The band gap of crystals that contain magnesium: locating a crystal with a wanted value

The question is which of 13 crystals that contain magnesium has a band gap of 3.954 eV, within 0.200 eV. It is answered by calculating the band gap of the candidates one by one, with PW91 in GPAW. For the relaxation of the crystal structures, which was done before these calculations, PBE had been used. Before the search is started, the mean atomic mass is known for every candidate, as shown below.

| candidate | structure | mean atomic mass (u) |
|---|---|---|
| MgZnO2 | Pmc2_1 | 30.42 |
| MgPb2Br6 | P-3m1 | 102.01 |
| MgZnSe2 | P3m1 | 61.91 |
| Li2MgCd | Heusler | 37.65 |
| MgCu4Sn | F-43m | 66.20 |
| MgTiO3 | C2/c | 24.03 |
| MgHfO3 | R3m | 50.16 |
| MgZn2CdTe4 | Pmm2 | 97.23 |
| MgZn3O4 | Pm | 35.56 |
| Mg3Zn2CdTe6 | Pm | 90.14 |
| MgTiO3 | R3m | 24.03 |
| MgSiO3 | C2/c | 20.08 |
| MgSiN2 | Pna2_1 | 20.10 |

For crystals that contain magnesium, the mean atomic mass and the band gap have mostly moved in opposite directions in earlier results: a higher mean atomic mass went with a smaller band gap. The next candidate is chosen on this basis. The first candidate is MgZn2CdTe4, for which a band gap of 1.073 eV is obtained. The result lies below the target. For this reason Li2MgCd is taken next, as its mean atomic mass is lower (37.65 u). A value of 0.000 eV is obtained. The result for Li2MgCd has moved away from the target, against the rule of thumb. So mean atomic mass is not all that counts, and the search is continued. A lower mean atomic mass should bring the value up, so MgSiO3 is chosen, with 20.08 u. Its result is 4.627 eV. This result is too high, so a crystal with a higher mean atomic mass is chosen next: MgZn3O4, whose mean atomic mass is 35.56 u. It gives 1.281 eV. The value is too low. The next candidate is therefore MgSiN2, whose mean atomic mass of 20.10 u is lower, and 4.013 eV is found for it. This result lies within the tolerance, and the search among the crystals is stopped here after five runs.